This report follows a search among 11 crystals of space group F-43m that contain fluorine. The target is a maximum atomic spin moment of 1.838 μB within 0.070 μB, and we calculate each candidate with PBEsol in VASP. For each candidate, the mean nearest-neighbour distance is already known from earlier calculations:

```
candidate	mean nearest-neighbour distance (Å)
CsKMnF6	2.092
CsRbMnF6	2.101
VTlAgF6	2.041
RbKCrF6	2.079
CsNaMnF6	2.082
RbKVF6	2.089
KVAgF6	2.035
KNaVF6	2.012
K2NaCoF6	2.195
CsRbMnHgF6	2.217
KLiVF6	1.976
```

The choice follows a trend from earlier results for crystals of space group F-43m that contain fluorine: where the mean nearest-neighbour distance is larger, the maximum atomic spin moment is mostly larger.

The first candidate is CsRbMnHgF6, and its maximum atomic spin moment comes out at 2.802 μB. Too high. We therefore turn to CsRbMnF6, whose mean nearest-neighbour distance is smaller at 2.101 Å, and obtain 2.697 μB. To bring the value down, we take KVAgF6, a crystal with a smaller mean nearest-neighbour distance of 2.035 Å. The result is 0.964 μB. A linear estimate from the last two results suggests a mean nearest-neighbour distance of roughly 2.068 Å. The closest remaining candidate is RbKCrF6, with 2.079 Å, whose calculation yielded 1.884 μB. This is the crystal in question, and the search ends after four runs.